The task is to find, among 13 crystals that contain nitrogen, one whose elastic constant C13 is 142.7 GPa, within 4.0 GPa. Candidates are calculated one after another with PET-OMAD-S in UPET 0.3.1.

The candidates and their formation energy, as found in earlier calculations, are these:

| candidate | structure | formation energy (eV/atom) |
|---|---|---|
| Hf5C2N3 | R-3m | -1.6361 |
| Ga6PN5 | P3m1 | -0.4539 |
| TaVN2 | P321 | -1.2346 |
| Hf2NbCN2 | P3m1 | -1.4974 |
| Ti2VC2N | P-3m1 | -1.1891 |
| La2PN | R-3m | -1.2781 |
| LuInN2 | P3m1 | -0.7153 |
| ZrHf2C2N | P-3m1 | -1.3698 |
| NbMo2CN2 | P3m1 | -0.6421 |
| Al2GaN3 | I-4m2 | -1.1834 |
| Ag4BN2Cl | P4/mmm | 0.1917 |
| Hf3Sn3N8 | P-6 | -0.6757 |
| GaInAsN | R3m | 0.1587 |

The choice is guided by earlier results for crystals that contain nitrogen, where a higher formation energy mostly went along with a lower elastic constant C13.

For Hf3Sn3N8, the first crystal calculated, the elastic constant C13 is 86.8 GPa.

Because the result is too low, ZrHf2C2N is calculated next. Its formation energy of -1.3698 eV/atom is lower, and it yields 140.9 GPa.

The result is close enough to 142.7 GPa, so we have found the crystal we were after.